Which value of the biaxial strain in the (001) plane gives CuAg2Sn (Pmm2) the required volume per atom

We want the biaxial strain in the (001) plane that brings the volume per atom of CuAg2Sn (Pmm2) to 17.75 Å³, with a tolerance of 0.02 Å³. To find it, we run calculations with MACE-MPA-0 in MACE at several settings. For this exercise, a calculation can be done at -2, -1, 0, +1 and +2 %, but not in between or beyond these values.

The first run, at -2 %, gives 17.65 Å³.

The current value is too low, and stretching a crystal usually gives it more volume. Both together point to 0 % as the next setting. Running it gives 17.86 Å³.

The last two runs define a straight line that meets the target at around -1.0 %. At -1 %, the closest setting, we get 17.75 Å³.

We are within the tolerance now, and the search stops.